Screening crystals with the rock-salt structure for a chosen minimum direct gap

Among 8 crystals with the rock-salt structure, we look for one whose minimum direct gap equals 3.4 eV to within 0.2 eV. The minimum direct gap is calculated with HSE06 in VASP, one candidate after another. The table below gives the mean nearest-neighbour distance of every candidate, taken from earlier calculations.

| candidate | mean nearest-neighbour distance (Å) |
|---|---|
| PbS | 2.9832 |
| CdO | 2.3610 |
| CaO | 2.4040 |
| BeO | 1.8043 |
| MgO | 2.0995 |
| ScN | 2.2488 |
| GaN | 2.1078 |
| SrO | 2.5830 |

Since earlier results for crystals with the rock-salt structure mostly pair a larger mean nearest-neighbour distance with a smaller minimum direct gap, we can use the mean nearest-neighbour distance to steer the search among these candidates. We start with BeO, whose minimum direct gap comes out as 10.8 eV. This is too high, so a crystal with a larger mean nearest-neighbour distance is chosen next: SrO, with a mean nearest-neighbour distance of 2.5830 Å. It gives 4.9 eV. Since the result is too high, PbS comes next. Its mean nearest-neighbour distance of 2.9832 Å is larger. The calculation gives 0.9 eV. At this point the search can go no further. The rule we have followed, together with what the calculations have shown, puts the mean nearest-neighbour distance of the wanted crystal somewhere between 2.5830 Å and 2.9832 Å, yet none of the remaining candidates lies there. Of everything computed in the three runs, the value for SrO came closest, at 4.9 eV.